Calculations with PET-OMat-S in UPET 0.3.1, made for one candidate at a time, are to find which of 9 germanium-doped crystals that contain phosphorus has a substitution energy of 0.21 eV, within 0.05 eV. From earlier calculations, the changes in volume per atom of the candidates are as follows.

| candidate | crystal structure | defect | change in volume (%) |
|---|---|---|---|
| AlGa5As5P | Pm | Ge-doped, cell of 24 atoms | 0.65 |
| LiP5 | Pna2_1 | Ge-doped, cell of 24 atoms | 0.45 |
| Al4GaP5 | I-4 | Ge-doped, cell of 30 atoms | 1.37 |
| Ti2SbP | P6_3/mmc | Ge-doped, cell of 32 atoms | -1.14 |
| Al2PN | R3m | Ge-doped, cell of 28 atoms | 0.12 |
| In4AsP3 | Pm | Ge-doped, cell of 32 atoms | 0.96 |
| Al3Ga3PN5 | P3m1 | Ge-doped, cell of 36 atoms | 1.10 |
| TaNbP2 | Imm2 | Ge-doped, +0.5% biaxial strain in the (010) plane, cell of 36 atoms | 0.57 |
| Al3AsPN | Imm2 | Ge-doped, cell of 30 atoms | 0.06 |

Earlier results for germanium-doped crystals that contain phosphorus show that those with a larger change in volume per atom mostly have a higher substitution energy. This relation guides the choice among the candidates. For Ge-doped Al4GaP5, the first candidate, the calculated substitution energy is 2.22 eV. Too high a result calls for a smaller change in volume per atom. The choice falls on Ge-doped Ti2SbP, whose change in volume per atom is -1.14 %, and it gives 0.23 eV. With this result the search is complete after two runs, and this crystal is the one sought.